The question was which of 10 point defects in crystals that contain strontium has a gap between filled and empty levels of 1.11 eV, within 0.09 eV. The gap between filled and empty levels was calculated with HSE06 in the unnamed plane-wave code, for one candidate at a time. Earlier calculations have already provided the change in volume per atom of every candidate. These values are listed here:

```
candidate	crystal structure	defect	change in volume (%)
Sr3Ti2O7	I4/mmm	P-doped, cell of 48 atoms	3.65
SrYCuSe3	Cmcm	16.7% Pd	-0.06
SrCu2SiS4	I-42m	Ge-doped, cell of 32 atoms	0.88
Sr2ZnBiP	P2_1/m	Sn-doped, cell of 30 atoms	-0.17
SrSiO3	C2/c	Sb-doped, cell of 30 atoms	2.48
Sr2Hf3O8	C2/m	Se-doped, cell of 26 atoms	3.83
SrWO4	I4_1/a	25% Lu	-6.19
Sr2Ca2BiSbO	I4mm	P-doped, cell of 35 atoms	-1.96
SrB2C2	I4/mcm	Ga-doped, cell of 40 atoms	3.21
Sr2GeO4	Ama2	F-doped, cell of 42 atoms	0.77
```

For point defects in crystals that contain strontium, a larger change in volume per atom has been found in earlier results to go mostly with a larger gap between filled and empty levels. The choice was guided by this.

The search was started with Ge-doped SrCu2SiS4, which gave 2.35 eV. To bring the result down, P-doped Sr2Ca2BiSbO was taken next, as its change in volume per atom of -1.96 % is smaller. It gave 1.41 eV. Too high a result was obtained, and the next candidate, SrWO4 with 25% Lu, was picked for its smaller change in volume per atom of -6.19 %. Its result is 1.12 eV. With this value the target of 1.11 eV is reached within the tolerance, and this crystal was taken as the answer after three runs.